A screen of tungsten vacancies for a desired defect formation energy

Among 11 tungsten vacancies, the search is for a crystal with a defect formation energy of 2.175 eV, within 0.100 eV, and the candidates are taken one by one and calculated with PBE+D3(BJ) using GPAW.

Earlier calculations have already provided the outward shift of the neighbours for every candidate, and these values are collected below.

| candidate | crystal structure | defect | mean outward shift of neighbours (Å) |
|---|---|---|---|
| TaVW2Se8 | Pmm2 | W vacancy (site 1 of 2), cell of 23 atoms | 0.0 |
| WMoTe2S2 | P3m1 | W vacancy, cell of 23 atoms | 0.0 |
| TaWS4 | P-6m2 | W vacancy, cell of 23 atoms | 0.0 |
| WMoP2Cl2 | P3m1 | W vacancy, cell of 23 atoms | -0.1 |
| WMoO4 | P-6m2 | W vacancy, cell of 23 atoms | 0.1 |
| WSe2 | P6_3/mmc | W vacancy, −4.5% biaxial strain in the (0001) plane, cell of 23 atoms | -0.1 |
| NbWS4 | P-6m2 | W vacancy, cell of 23 atoms | 0.0 |
| W2SeS3 | P3m1 | W vacancy (next to 3 S and 3 Se), cell of 23 atoms | 0.0 |
| WMoTeS3 | P3m1 | W vacancy, cell of 23 atoms | 0.0 |
| NbWSe2S2 | P3m1 | W vacancy, cell of 23 atoms | 0.0 |
| TaNbW2Se8 | P-6m2 | W vacancy, cell of 35 atoms | 0.0 |

The choice of candidates is guided by earlier results for tungsten vacancies, in which the defect formation energy is mostly higher where the outward shift of the neighbours is larger.

1. For the first candidate, the W vacancy in TaWS4, the result is 6.338 eV.
2. The result is too high, so a candidate with a smaller outward shift of the neighbours is needed, and the W vacancy in WMoP2Cl2, at -0.1 Å, gives 2.130 eV.

This is accordingly the crystal that the search set out to find.